Formation energy of crystals of three elements: screening for a target value

A crystal with a formation energy of -1.964 eV/atom (tolerance 0.080 eV/atom) is sought among 11 crystals of three elements. Each candidate is calculated in turn, using PBE in Quantum ESPRESSO 7.5. The candidates are listed with their known mean atomic masses:

| candidate | structure | mean atomic mass (u) |
|---|---|---|
| Cs2LiCl3 | Cmcm | 63.19 |
| ZrHfSe4 | I4_1/a | 97.60 |
| Li8TaO6 | R-3 | 22.16 |
| LaMnPb2 | I4/mmm | 152.06 |
| MgCo4O5 | R3m | 34.00 |
| ZrTaMo | Cmmm | 122.71 |
| AgRhRu2 | P3m1 | 103.23 |
| Cd2SeS | P3m1 | 83.96 |
| Al7Sb4P3 | Imm2 | 54.92 |
| KCdCl3 | cubic perovskite | 51.57 |
| HfGeO4 | Ima2 | 52.52 |

For crystals of three elements, a higher mean atomic mass has mostly been found together with a higher formation energy in earlier results. The next candidate was selected on this basis.

For KCdCl3, taken first, the formation energy is found to be -1.446 eV/atom.

Too high. Next is MgCo4O5, whose mean atomic mass is lower (34.00 u). Result: -1.030 eV/atom.

MgCo4O5 does not follow the rule of thumb: its result moved away from the target. Factors besides the mean atomic mass matter. Search continued. Since the result is too high, Li8TaO6 follows, its mean atomic mass being lower at 22.16 u. It gives -2.015 eV/atom.

This crystal is the one sought, and the search ends here.